Which of the crystals that contain phosphorus has the wanted minimum direct gap

The target was a minimum direct gap of 1.624 eV, within 0.200 eV. The candidates were 13 crystals that contain phosphorus. I calculated one at a time, with TPSS in VASP. The structures were relaxed with PBE before these calculations. The mean atomic mass is already known for every candidate. Here it is:

| candidate | mean atomic mass (u) |
|---|---|
| AlIn5P6 (Cm) | 65.58 |
| AlGa2P3O12 (C2) | 25.07 |
| Al2In3Sb3P2 (Imm2) | 82.57 |
| Al2In2SbAs2P (Pmm2) | 73.27 |
| AlIn3As2P2 (R3m) | 72.90 |
| RbBa2PCl2 (P-6m2) | 77.00 |
| Al5SbAs3P (Imm2) | 51.24 |
| Si2P2O (Cmc2_1) | 26.82 |
| Li3PO4 (Pmn2_1) | 14.47 |
| Al3InP4 (R3m) | 39.96 |
| PdPBr (P2_12_12_1) | 72.43 |
| Al2InAs2P (Imm2) | 58.27 |
| Li2TaPO6 (R3) | 32.18 |

I chose by mean atomic mass. In earlier results for crystals that contain phosphorus, crystals with a higher mean atomic mass mostly have a smaller minimum direct gap.

AlIn5P6 came first, with a result of 0.971 eV. The result was below the target. So I went to a lower mean atomic mass and chose Al2InAs2P (58.27 u). That gave 1.530 eV. This one fits, so I stopped here.